I want the thickness of a film with (10-10) faces at which the surface energy of TiTaAlC (P-3m1) reaches 2.665 J/m², within 0.004 J/m². I calculate it with PET-OMat-S in UPET 0.3.1. I can only run the calculation at 5.3, 8, 10.7 and 13.3 Å.

I begin with 13.3 Å and get 2.675 J/m². Since the first run sat at an extreme setting and gave too high a value, only one direction is left to search. The next run used 8 Å. It gave 2.623 J/m². The target sits between the results at 8 Å and 13.3 Å. So I run 10.7 Å. Result: 2.665 J/m². That is within the tolerance, so I stop here.

The runs described above, in the order they were made:

| thickness (Å) | surface energy (J/m²) |
|---|---|
| 13.3 | 2.675 |
| 8 | 2.623 |
| 10.7 | 2.665 |